The question is at which pressure the mean nearest-neighbour distance of RbLiTa2O6 (R32) reaches 2.0556 Å, within 0.0050 Å. This can be answered with calculations using PET-MAD-S 1.6 in UPET 0.3.1. Of all the settings one might want, only 0, 5, 10 and 20 GPa can actually be computed.

The first run, at 0 GPa, gives 2.1156 Å.

So far the result is too high, and because pressure usually brings the atoms closer together, the search moves to 10 GPa. That run gives 2.0532 Å.

This result is close enough to 2.0556 Å, and the search ends after two runs.